The search covers 9 crystals that contain bismuth for a maximum zone-centre phonon frequency without LO shift of 330.5 cm⁻¹, within 20.0 cm⁻¹. Each candidate is run separately with MACE-MPA-0 in MACE 0.3.16.

The mean atomic mass of each candidate is already known:

```
candidate,mean atomic mass (u)
LiPt4Bi2P (P4/mmm),154.5
ZrZn4Bi2As2 (P4/mmm),102.3
ScFe2BiO6 (R3),46.2
Ba2BiPO6 (Fm-3m),61.1
CuBiSCl2 (Cmcm),75.1
ScBiO3 (R-3c),60.4
LaSc2BiO6 (P-3m1),53.4
LiZrTiBiO6 (Cm),45.1
GaAg2BiO4 (P-3m1),69.8
```

Among crystals that contain bismuth, those whose mean atomic mass is higher have mostly shown a lower maximum zone-centre phonon frequency without LO shift in earlier results. The search uses this as a guide.

First candidate: LaSc2BiO6, with a maximum zone-centre phonon frequency without LO shift of 619.9 cm⁻¹.

To come down, the next choice is ZrZn4Bi2As2, whose mean atomic mass of 102.3 u is higher. It gives 162.1 cm⁻¹.

From the last two results, a straight line points to a mean atomic mass near 84.3 u. CuBiSCl2 is nearest among those left, with 75.1 u, and gives 328.1 cm⁻¹.

This is the crystal that was wanted, and the search ends.